For ZnPbSeS (P3m1), the pressure is sought at which the mean nearest-neighbour distance equals 2.532 Å to within 0.004 Å. The mean nearest-neighbour distance is calculated with PET-OMat-S using UPET. Only the settings 0, 2, 4 and 6 GPa were available for the calculations.

At 0 GPa, the result was 2.569 Å. The present result is too high, and because pressure usually brings the atoms closer together, the appropriate side of the range is clear. The next run, at 4 GPa, returned 2.505 Å. The last two results, joined by a straight line, indicate roughly 2.3 GPa. At 2 GPa, the closest setting, the result was 2.534 Å. The result at 2 GPa, 2.534 Å, falls within the tolerance. The target of 2.532 Å was thus met after three runs.